A search by minimum direct gap among crystals that contain sulfur

This search goes through 12 crystals that contain sulfur to find a minimum direct gap of 2.85 eV, within 0.10 eV. We calculate the minimum direct gap with rSCAN in VASP for one crystal at a time. A relaxation with PBE precedes these calculations and supplies the structures. The following table shows the mean atomic mass, known in advance for every candidate.

| candidate | structure | mean atomic mass (u) |
|---|---|---|
| Sr2SnS4 | Ama2 | 60.31 |
| Pb5Se4S | Immm | 138.39 |
| Pb4Te2SeS | P2/m | 149.38 |
| MgPbSeS | R3m | 85.63 |
| Zn3HgTeSe2S | Pm | 89.29 |
| HgPb2S3 | P-3m1 | 118.53 |
| SnPb4SeS4 | R3m | 115.47 |
| GeSnTeS | Cm | 87.75 |
| CdPbS2 | Pmn2_1 | 95.93 |
| CdSO4 | Pmn2_1 | 34.74 |
| LiGaSeS | I2_12_12_1 | 46.92 |
| Zn3PbTeSe2S | Pm | 90.12 |

The choice follows a trend from earlier results for crystals that contain sulfur: those with a higher mean atomic mass mostly have a smaller minimum direct gap.

We begin with Zn3HgTeSe2S and obtain 0.20 eV. A lower mean atomic mass should raise the value, so we try LiGaSeS (46.92 u) and find 2.84 eV. This crystal is therefore the one the search looks for.